# Tuning the density of ZrNbCN (R3m) through the biaxial strain in the (0001) plane

Calculations with PBEsol in VASP 6.6.1 are used to find the biaxial strain in the (0001) plane at which the density of ZrNbCN (R3m) comes to 7.506 g/cm³, within 0.010 g/cm³. The available runs cover -1, 0, +1 and +2 % and nothing in between.

At 0 %, the first calculation yields 7.604 g/cm³.

So far the result is too high, and stretching a crystal usually lowers its density. That points the search toward +1 %, where the value becomes 7.510 g/cm³.

The value meets the target of 7.506 g/cm³ within the tolerance. The search is complete after two runs.